A formation energy of -0.759 eV/atom, within 0.030 eV/atom, is to be found among 10 crystals that contain tantalum. Calculations with r2SCAN+D3(BJ) in VASP are carried out for one candidate at a time. From earlier calculations, the mean nearest-neighbour distance is known for each of the candidates. The table below gives these values.

```
candidate,structure,mean nearest-neighbour distance (Å)
TaWMo2S8,Cm,2.4050
TaTe2,C2/m,2.7359
HfTaSnSe6,P3m1,2.6527
Ta2WMoS8,Pmm2,2.4318
TaWS4,R3m,2.4346
ZrTaW2Se8,Pmm2,2.5619
TaReSn2S8,Pmm2,2.4589
TaNbW2Se8,Pmm2,2.5561
TaGe2Sb,P3m1,2.6582
TaSe2,CdI2 type,2.5920
```

For crystals that contain tantalum, a larger mean nearest-neighbour distance has mostly been found to go with a higher formation energy in earlier results, and the choice of the next candidate is guided accordingly. As the first candidate, Ta2WMoS8 is taken. Its formation energy comes out as -1.122 eV/atom. A crystal with a larger mean nearest-neighbour distance is needed because the last value is too low. The choice falls on TaNbW2Se8 (mean nearest-neighbour distance 2.5561 Å), which gives -0.772 eV/atom. This crystal is therefore the one that was sought, and the search ends.